Question: at which biaxial strain in the (010) plane does the strain normal to the plane of Cd7HgS8 (Cm) reach 0.88 %, within 0.10 %? The answer is obtained from Stillinger-Weber calculations in LAMMPS. Calculations are available only at -2, -1, +1 and +2 %.

The search begins at −1 % with a result of 0.62 %. The result is too low. The next setting, −2 %, was taken on the side indicated by the fact that a crystal that is stretched in a plane usually gets thinner across it. It gave 1.25 %. The target 0.88 % lies between the results for −2 % and −1 %, which are adjacent settings. Neither is within the tolerance. Of the two, −1 % is closer (0.62 %). A straight line between them gives about −1.4 % for the target.